Among 10 crystals that contain tin, which one has a density of 19.86 g/cm³ (within 0.30 g/cm³)? We compute candidates singly with HSE12s in the unnamed plane-wave code.

For each candidate, the mean atomic mass is already known:

| candidate | structure | mean atomic mass (u) |
|---|---|---|
| Cu2ZnSnS4 | I-4 | 54.93 |
| CaAu2Sn2 | C2/m | 134.29 |
| NiAgSn | I4/mmm | 95.09 |
| Cu4AuSn | C2 | 94.98 |
| Ag7AuSn | Imm2 | 118.97 |
| Pt7Sn | Fm-3m | 185.53 |
| Ag4Au4Sn | Imm2 | 148.67 |
| CaCuAuSn2 | P2/m | 107.60 |
| CdAu2SnTe4 | I-42m | 141.93 |
| Ag5Sn | R32 | 109.68 |

To choose candidates, we use a trend from earlier results: among crystals that contain tin, a higher mean atomic mass mostly comes with a higher density. The search begins with Ag7AuSn and obtains 10.75 g/cm³. We need a higher mean atomic mass and take Ag4Au4Sn, with 148.67 u. It returns 13.53 g/cm³. Since the value is too low, we choose Pt7Sn, with a higher mean atomic mass of 185.53 u, and obtain 19.78 g/cm³. This meets the target 19.86 g/cm³, so this crystal is the one we look for. The search ends after three runs.